Screening crystals of four elements for a specified band gap

The question in this section is which of 11 crystals of four elements has a band gap of 0.83 eV, to within 0.10 eV. The band gap was calculated one candidate at a time with B3LYP in VASP 6.6.1. Prior to the calculations reported here, each structure was relaxed with PBEsol.

The mean atomic mass of each candidate is already known and is listed in the table below.

```
candidate,structure,mean atomic mass (u)
Hf2SiGeO8,I-4m2,48.81
TiSiCO6,P2,20.44
YInH6O6,P-6,21.84
Sr3ZrTi2O9,P-3m1,39.59
TiSnPb2O6,P4/mmm,67.70
La2ScInO6,Fm-3m,53.36
Al2In2AsP3,Amm2,56.43
BaZrPb2Se7,Imma,108.70
Ca2ZrSnO6,Fm-3m,38.61
Sc4AlInN6,Cm,33.81
HfTiPb2O6,Amm2,73.68
```

Among crystals of four elements, previous results show that the band gap is mostly smaller where the mean atomic mass is higher, so the choice was guided by the mean atomic mass.

The search started with TiSiCO6, giving a band gap of 5.67 eV. The value is above the target, so the next candidate has a higher mean atomic mass. This is HfTiPb2O6 (73.68 u), which gives 3.89 eV. Since the result is too high, I moved to BaZrPb2Se7, whose mean atomic mass is higher at 108.70 u, and this gives 0.84 eV. BaZrPb2Se7 comes out at 0.84 eV, which meets the target of 0.83 eV, so three runs were enough.